Finding the biaxial strain in the (001) plane at which CaS (rock salt) reaches a target minimum direct gap

The question is at which biaxial strain in the (001) plane the minimum direct gap of CaS (rock salt) reaches 4.970 eV, within 0.004 eV. This can be answered with calculations using G0W0@PBE in VASP 6.6.1. The atomic positions and cell shapes were taken from a prior PBEsol relaxation. Of all the settings one might want, only -1.5, -0.75, 0, +0.75 and +1.5 % can actually be computed.

Starting at 0 %, the calculation gives 4.959 eV. That is too low, and from one run alone it is not clear which way to go, so a second run is made at +1.5 %. It gives 4.993 eV.

Drawing a straight line through the last two points puts the target near +0.49 %. I used +0.75 %, the closest available setting, and got 4.978 eV. The neighbouring settings 0 % and +0.75 % give results on either side of 4.970 eV, but both miss the tolerance, and there is nothing in between to try. The better of the two is +0.75 %, with 4.978 eV. Linear interpolation between them suggests the target would be reached at about +0.43 %.